The question for this part of the work was at what strain along [110] under uniaxial stress the uniaxial stress of ZrCu (CsCl type) comes to 1.37 GPa, within 0.10 GPa. We answered it with MACE-MPA-0 calculations in MACE 0.3.16. Only the settings -1.6, -0.8, +0.8 and +1.6 % were available for runs, and no values between them have been computed.

A first run at -0.8 % yielded -0.65 GPa. Since more stretching needs more tensile stress, and the value found so far was too low, the search shifted to +1.6 %, where the result was 1.30 GPa. That is close enough to the target of 1.37 GPa, and no further runs were needed.